We search 15 crystals that contain tin for one with a maximum zone-centre phonon frequency without LO shift of 178 cm⁻¹. A deviation of up to 30 cm⁻¹ is accepted. Each candidate is calculated in turn with PBEsol in the unnamed code.

The table below lists the mean atomic mass of each candidate. These values are already known.

| candidate | structure | mean atomic mass (u) |
|---|---|---|
| SiSnPb2O8 | Immm | 57 |
| SnSiO4 | F-43m | 35 |
| ScNbSn2O6 | P4/mmm | 47 |
| Ba2RuSnO6 | Fm-3m | 59 |
| Ba3Hf2SnO9 | P4/mmm | 69 |
| CuAgSn3 | P3m1 | 106 |
| HfSn3O8 | C2/m | 55 |
| MoSnO4 | I4_1md | 46 |
| GeSn5Se6 | C2/m | 95 |
| SnSiO4 | I4_1md | 35 |
| ZrHf2SnO8 | Pmm2 | 58 |
| SiSn | P3m1 | 73 |
| GeSn4Te2S3 | R3m | 90 |
| PtSnTe4 | Imma | 137 |
| SiSn | R3m | 73 |

We use a rule from earlier results for crystals that contain tin. In these crystals, the maximum zone-centre phonon frequency without LO shift mostly falls as the mean atomic mass rises. So a higher mean atomic mass points to a lower maximum zone-centre phonon frequency without LO shift.

The first crystal tried is SnSiO4 (F-43m). The result is 1080 cm⁻¹. The value lies above the target. So the next candidate should have a higher mean atomic mass. We take PtSnTe4, whose mean atomic mass is 137 u. The result is 177 cm⁻¹. This value is close enough to 178 cm⁻¹. The search is complete after two runs.